## Working out the thickness of a film with (11-20) faces needed for a given mean nearest-neighbour distance in InBPN (R3m)

What we set out to find was the thickness of a film with (11-20) faces that brought the mean nearest-neighbour distance of InBPN (R3m) to 1.747 Å within 0.002 Å, using PET-OMat-S calculations in UPET 0.3.1. Only the settings 5.1, 6.8, 8.5 and 10.2 Å are admissible for the calculations.

We started at 10.2 Å and got 1.778 Å.
That first run, at the outermost setting, gave a value that was too high. Nothing lay past it, so we went the other way to 6.8 Å, and the result was 1.759 Å.
That step went the right way but not far enough, so we went further, to 5.1 Å. It gave 1.748 Å.
That landed within the tolerance, which ended the search.